# A prescribed product of resistivity and mean free path for Be (hcp) and the biaxial strain in the (10-10) plane required to reach it

Calculations with PBE, performed with VASP, are used to establish at which biaxial strain in the (10-10) plane the product of resistivity and mean free path of Be (hcp) comes to 20.6 ×10⁻¹⁶ Ω m² within 0.1 ×10⁻¹⁶ Ω m². The settings open to calculation are restricted to -1.5, -0.75, 0, +0.75 and +1.5 %.

The starting point is 0 %, for which 19.2 ×10⁻¹⁶ Ω m² is found. Because the value is too low and the direction of the required change is not yet known, a second calculation is performed at -1.5 %. The result is 18.9 ×10⁻¹⁶ Ω m². The last step went in the wrong direction, so the next run is made at +0.75 %, on the other side. It gives 20.0 ×10⁻¹⁶ Ω m². If the last two runs are joined by a straight line, the target is reached at about +1.98 %. The nearest setting that can be used is +1.5 %, where the value is 20.6 ×10⁻¹⁶ Ω m². The deviation from the target of 20.6 ×10⁻¹⁶ Ω m² is within the tolerance, so the search stops here, after four runs in all.